For Pd2Pt2Si3Ge (Pm), runs with PBEsol in GPAW 26.7.0 were used to locate the pressure that gives a density of 10.76 g/cm³ ± 0.05 g/cm³. Calculations are available only at the following settings: 0, 5, 10, 15 and 20 GPa.

At 0 GPa, the initial calculation yields 10.44 g/cm³.

As pressure raises the density, and the value obtained so far was too low, the search continued with 10 GPa. The result was 10.99 g/cm³.

On a straight line through the last two results, the target lies at approximately 5.8 GPa. At 5 GPa, the closest available setting, the value is 10.73 g/cm³.

The search is complete. The setting 5 GPa gives 10.73 g/cm³, within the tolerance.